## Finding the strain along [11-20] under uniaxial stress that gives MgSnAs2 (R3m) a target volume per atom

To find the strain along [11-20] under uniaxial stress that brings the volume per atom of MgSnAs2 (R3m) to 29.389 Å³ (within 0.010 Å³), I ran a series of PBE calculations with SIESTA. The settings available are -1.5, -0.75, 0, +0.75 and +1.5 %. No other values can be run.

At 0 % the result is 29.244 Å³. At this point the result is too low. The physics helps here: stretching a crystal usually gives it more volume. So +1.5 % is the sensible next step, and it returns 29.384 Å³. The result is within the tolerance around the target, which ends the search after two runs.